Aim: the share of Cl replaced by I that brings the volume per atom of CsPbCl3 (cubic perovskite) to 48.5 Å³, within 0.7 Å³. Method: PET-OMAD-S in UPET. My calculations are restricted to the settings 0, 33.3, 66.7 and 100 %, so I cannot evaluate any value in between.

I begin with a run at 33.3 % and obtain 39.7 Å³.
The result falls short of the target. To see which way to move, I make a second run at 66.7 %, which gives 44.0 Å³.
The value moved toward the target without reaching it, so I continue to 100 %. It gives 48.7 Å³.
That meets the target of 48.5 Å³ within the tolerance, and the search ends after three runs.